### Finding a crystal with a set effective electron mass among crystals that contain gallium

For 13 crystals that contain gallium, r2SCAN+D3(BJ) calculations in VASP determine the effective electron mass one crystal at a time until one matches 0.254 mₑ within 0.020 mₑ.

Earlier calculations give the band gap of each candidate, listed below.

| candidate | structure | band gap (eV) |
|---|---|---|
| GaIn3Se2S2 | P3m1 | 1.143 |
| Ga7InSe8 | Cm | 1.273 |
| GaAlAs2 | Cm | 1.499 |
| Mg2Ga2Te2S3 | P-3m1 | 1.612 |
| GaInS3 | Cmc2_1 | 2.287 |
| GaS | P6_3mc | 1.891 |
| Al4GaSb2As3 | I-4m2 | 1.042 |
| Ga3SbTe4Se2 | Pm | 0.548 |
| Ga2SeS | P6_3mc | 1.666 |
| GaIn7Se8 | Cm | 0.810 |
| Ga2SeS | P3m1 | 1.669 |
| GaAs | zinc blende | 1.052 |
| Ga4In4Se7S | Pm | 0.945 |

This trend holds for crystals that contain gallium in earlier results: as the band gap gets larger, the effective electron mass mostly gets larger. It guides which candidate comes next. The first candidate is GaIn7Se8, with an effective electron mass of 0.120 mₑ. That is too low, so the next candidate has a larger band gap: GaIn3Se2S2, at 1.143 eV. It gives 0.152 mₑ. A straight line through the last two results puts the target at a band gap of about 2.204 eV. Among the remaining candidates, GaInS3 comes nearest (2.287 eV), and it gives 0.244 mₑ. This crystal meets the target, and the search ends.